Using VASP with PBEsol+D3, we calculate the density of one candidate at a time until one of the 10 crystals of two elements comes within 0.2 g/cm³ of 6.5 g/cm³. The table below lists the mean atomic mass of each candidate, which is already known.

```json
[
  {"candidate": "SiC (P6_3mc)", "mean atomic mass (u)": 20.05},
  {"candidate": "Cu2O (Pn-3m)", "mean atomic mass (u)": 47.70},
  {"candidate": "Mg3Sb2 (P-3m1)", "mean atomic mass (u)": 63.29},
  {"candidate": "MnPt (P4/mmm)", "mean atomic mass (u)": 125.01},
  {"candidate": "YSb (rock salt)", "mean atomic mass (u)": 105.33},
  {"candidate": "BN (R3m)", "mean atomic mass (u)": 12.41},
  {"candidate": "NiO (rock salt)", "mean atomic mass (u)": 37.35},
  {"candidate": "YCu (CsCl type)", "mean atomic mass (u)": 76.23},
  {"candidate": "GaP (zinc blende)", "mean atomic mass (u)": 50.35},
  {"candidate": "Ni2Si (P6_3/mmc)", "mean atomic mass (u)": 48.49}
]
```

Earlier results for crystals of two elements show that those with a higher mean atomic mass mostly have a higher density. We use this to guide the choice.

1. The first candidate is GaP, and its density comes out as 4.2 g/cm³.
2. That is too low, so we turn to a crystal with a higher mean atomic mass: YCu, with 76.23 u. It gives 6.5 g/cm³.

This crystal is the one we were looking for, since its result lies within the tolerance of the target.